The question is which biaxial strain in the (0001) plane gives ZnS (P6_3mc) a volume per atom of 18.592 Å³, allowing 0.070 Å³. It is settled by revPBE+D3(BJ) calculations in Quantum ESPRESSO. The data cover the settings -4.5, -3, -1.5 and 0 % and no others.

At -1.5 %, the starting point, the result is 18.723 Å³. So far the result is too high, and stretching a crystal usually gives it more volume. The search therefore moves to -4.5 %, which gives 17.972 Å³. The runs at -4.5 % and -1.5 % enclose the target. The next one, at -3 %, returns 18.351 Å³. Settings -3 % and -1.5 % sit next to each other, and their results enclose 18.592 Å³ without either falling within the tolerance. Closest is -1.5 %, giving 18.723 Å³. A linear estimate puts the target at about -2.0 %.